## How share of Se replaced by Te controls the Debye temperature of ZnSe (zinc blende)

At what share of Se replaced by Te does the Debye temperature of ZnSe (zinc blende) reach 237.67 K, within 2.00 K? Calculations with PBEsol in VASP answer this. For this search, the available settings are 0, 25, 50, 75 and 100 %. Values in between cannot be calculated.

First try: 0 %. This gives 275.22 K. At the end of the range, the first run gave a value that is too high. That leaves settings on one side only. Next is 25 %, which gives 259.54 K. The linear estimate from the last two runs is 60 %. Nearest to that is 50 %, which gives 241.37 K. The change helped, but the target is not reached yet. Next is 75 %, further along. It gives 232.58 K. No setting meets the tolerance. The target of 237.67 K lies between the results for 50 % and 75 %, which are neighbours. Neither is close enough. The closest is 50 %, with 241.37 K. A straight line between the two results reaches the target at about 61 %.